For Mg2ZnO3 (P-3m1), we search for the biaxial strain in the (0001) plane that gives a maximum zone-centre phonon frequency without LO shift of 587.18 cm⁻¹ within 1.00 cm⁻¹, using PBEsol in VASP 6.6.1. The data set contains runs at -1, 0, +1 and +2 % only.

The search begins at +2 %, which gives 616.65 cm⁻¹. A value that is too high at the outermost setting leaves only one direction open. The search therefore tries 0 % next and obtains 597.45 cm⁻¹. Drawing a straight line through the last two results, we expect the target at about −1.1 %. The run at −1 %, the nearest option, yields 587.32 cm⁻¹. With this result inside the tolerance, the search is complete.